**Selecting from crystals with the antifluorite structure by maximum zone-centre phonon frequency without LO shift**

The search covers 11 crystals with the antifluorite structure. For each candidate, GPAW calculates the maximum zone-centre phonon frequency without LO shift with PBEsol. The target is 280 cm⁻¹, with a tolerance of 7 cm⁻¹. For each candidate, the bulk modulus is already known from earlier calculations. The table shows these values.

```
candidate  bulk modulus (GPa)
Ru2P                    267.8
Na2Se                    25.6
Al2Ni                   121.0
Zn2Ge                    73.1
K2Se                     17.9
Al2Ru                   134.2
Al2Pt                   138.2
Li2Se                    35.5
Mg2Si                    56.5
Mg2Pb                    39.7
Mg2Pt                    74.2
```

Earlier results for crystals with the antifluorite structure show that those with a higher bulk modulus mostly have a higher maximum zone-centre phonon frequency without LO shift. This guides the choice of candidates.

Mg2Pb is calculated first. It gives 206 cm⁻¹. The value is too low. Al2Ni is calculated next, because its bulk modulus of 121.0 GPa is higher. The result is 318 cm⁻¹. Fitting a straight line to the last two results gives a bulk modulus of about 93.4 GPa. Of the candidates left, Mg2Pt is closest, with 74.2 GPa. It yields 279 cm⁻¹. Its result matches the target of 280 cm⁻¹ within the tolerance. This crystal is the one sought.